We want the strain along [110] under uniaxial stress at which Ga4SbAs3 (P-43m) has a density of 5.192 g/cm³, with a tolerance of 0.007 g/cm³. Each run is a GFN1-xTB calculation in tblite. For this question, the set of allowed settings is fixed: -3, -1.5, 0, +1.5 and +3 %.

We start at -1.5 %. The result is 5.160 g/cm³. The next run uses -3 % and gives 5.197 g/cm³. This choice follows from two facts: the value so far is too low, and stretching a crystal usually lowers its density. This lies within the tolerance around the target, and the search is complete after two runs. Interpolated between the runs, the setting that gives exactly 5.192 g/cm³ is about -2.80 %.